I want the biaxial strain in the (100) plane at which Sn2SeS3 (Cm) has a strain normal to the plane of 1.26 %, to within 0.10 %. The runs are PBE+D3 calculations in VASP. My calculations are restricted to -1.5, -0.75, +0.75 and +1.5 %, so the answer has to come from those runs.

Starting point: +0.75 %, giving −0.67 %. The value so far is too low. Since a crystal that is stretched in a plane usually gets thinner across it, I moved to −1.5 %, which gives 1.27 %. This is close enough to 1.26 %, and the search ends. Interpolated between the runs, the value would be exactly 1.26 % at roughly −1.488 %.